Among 11 crystals that contain zinc, one with a minimum direct gap of 2.67 eV, to within 0.05 eV, is sought. Each candidate is calculated in turn with TASK in GPAW 26.7.0. Structures used here come from an earlier relaxation with PBEsol. Known values of the mean atomic mass for all candidates are given below.

```
candidate	mean atomic mass (u)
MgZnSe2 (P3m1)	61.9
Mg2ZnHgS4 (Cm)	55.4
LiZnP (half-Heusler)	34.4
MgZnTe2 (R3m)	86.2
ZnCd3S4 (P-43m)	66.4
HfZnN2 (I4_1/amd)	68.0
Zn2TeS (P-4m2)	72.6
ZnBeTe2 (P-4m2)	82.4
ZnHgSe2 (P3m1)	106.0
Zn6Te5Se (P3m1)	92.4
Mg2ZnHgSe4 (Cm)	78.8
```

Earlier data on crystals that contain zinc show that the minimum direct gap is mostly smaller where the mean atomic mass is higher. This holds for crystals that contain zinc and directs the search.

Zn2TeS comes first and gives a minimum direct gap of 2.27 eV. The target lies above this value, so MgZnSe2, at a lower mean atomic mass of 61.9 u, is calculated next: 3.43 eV. By a straight line through the two latest results, the target lies near a mean atomic mass of 68.9 u. The nearest remaining candidate is HfZnN2, with 68.0 u, which gives 2.64 eV. This crystal satisfies the target, and no further candidates are needed.